## A search among crystals of space group P4/mmm that contain molybdenum for a wanted value of density

Which of the 15 crystals of space group P4/mmm that contain molybdenum has a density within 0.300 g/cm³ of 4.927 g/cm³? I calculated the candidates in turn with r2SCAN, using VASP. The candidates and their known mean atomic masses are as follows.

| candidate | mean atomic mass (u) |
|---|---|
| Re5Mo3 | 152.36 |
| RuMo | 98.51 |
| Cr5Mo3 | 68.48 |
| NbAl6Mo | 43.84 |
| ReMoO6 | 47.27 |
| TiTaMo2 | 105.18 |
| TiTaAl5Mo | 57.46 |
| HfTa2NbMo4 | 127.14 |
| Nb4WMo3 | 105.41 |
| K2HfMoO6 | 44.86 |
| W3MoO12 | 52.47 |
| NbRu6Mo | 99.41 |
| TaMo3 | 117.20 |
| ReMo3 | 118.52 |
| ZrMoC2 | 52.80 |

Among crystals of space group P4/mmm that contain molybdenum, a higher mean atomic mass has generally gone together with a higher density in earlier results. The selection here is guided accordingly.

Starting with Cr5Mo3, the result is 8.745 g/cm³. Since the result is above the target, I chose a crystal with a lower mean atomic mass, namely NbAl6Mo (43.84 u), which gave 4.764 g/cm³. This crystal is therefore the one that was sought.